Our question: at what biaxial strain in the (11-20) plane does the band gap of ZnO (wurtzite) reach 0.613 eV, within 0.020 eV? We answer it with PBE+D3(BJ) calculations in GPAW. Keep in mind where the structures come from. They were relaxed earlier with PBE. We can only run the calculation at a fixed set of settings. These are -3, -1.5, 0, +1.5 and +3 %.

We begin with a run at 0 %. It returns 0.726 eV. The value is above the target. With a single point we cannot yet see the direction. We try +3 %. The result is 0.555 eV. A linear estimate from the last two runs puts the target near +2.0 %. We take the closest setting we have, +1.5 %. The result is 0.645 eV. So the available settings are not fine enough. The target of 0.613 eV falls between the results for +1.5 % and +3 %, two neighbours, and both miss. The closer result is for +1.5 %: 0.645 eV. A linear estimate places the target at about +2.0 %.